### The biaxial strain in the (0001) plane that gives Hg2SeS (P3m1) a chosen density

At what biaxial strain in the (0001) plane does Hg2SeS (P3m1) have a density of 7.36 g/cm³, within 0.01 g/cm³? PBE runs in CP2K are used to find out. The available settings are -2.25, -1.5, -0.75 and 0 %, and nothing in between can be run.

At 0 %, the first result is 7.30 g/cm³. Current value: too low. It is known that stretching a crystal usually lowers its density. Accordingly, −1.5 % comes next and gives 7.43 g/cm³. By a linear estimate, the target lies near −0.69 %. The next run uses the nearest setting, −0.75 %, and returns 7.36 g/cm³. Close enough to 7.36 g/cm³. The search stops after three runs.